The task: find one of 12 point defects in crystals that contain nitrogen whose substitution energy is 2.994 eV, within 0.200 eV. We calculate candidates one by one with PBEsol in GPAW. Earlier calculations give the distance to the site's neighbours of each candidate. The table lists them.

| candidate | crystal structure | defect | mean distance to neighbours (Å) |
|---|---|---|---|
| MoN2 | P6_3/mmc | Nb-doped, cell of 24 atoms | 2.10 |
| Al2B3N5 | R3m | Si-doped, cell of 40 atoms | 1.77 |
| Si3Ge3N8 | Cc | O-doped, cell of 28 atoms | 1.90 |
| GaN | Cmc2_1 | Al-doped, +1.2% biaxial strain in the (11-20) plane, cell of 32 atoms | 1.90 |
| MoN | P6_3mc | S-doped, cell of 32 atoms | 2.35 |
| Ge2SiN4 | P1 | Al-doped, cell of 28 atoms | 1.86 |
| ScInN2 | P4/mmm | C-doped, cell of 32 atoms | 2.28 |
| Si2GeN4 | P2_1/m | Ce-doped, cell of 28 atoms | 2.11 |
| Ge3Sn3N8 | R-3m | Al-doped, cell of 28 atoms | 2.04 |
| Ge3N4 | Fd-3m | Al-doped, cell of 28 atoms | 1.91 |
| Sc2AlN3 | P-3m1 | Cd-doped, cell of 24 atoms | 2.26 |
| ZrN | rock salt | C-doped, cell of 32 atoms | 2.27 |

For point defects in crystals that contain nitrogen, earlier results link the two properties: when the distance to the site's neighbours is larger, the substitution energy is mostly higher. We choose candidates with this in mind.

First we calculate Cd-doped Sc2AlN3. We get 5.186 eV. Above the target. Next comes Al-doped Ge3Sn3N8, with a smaller distance to the site's neighbours of 2.04 Å. It gives −1.852 eV. The result lies below the target. The next candidate needs a larger distance to the site's neighbours. We take Ce-doped Si2GeN4 (2.11 Å) and get 2.937 eV. This crystal meets the target. No further calculation is needed.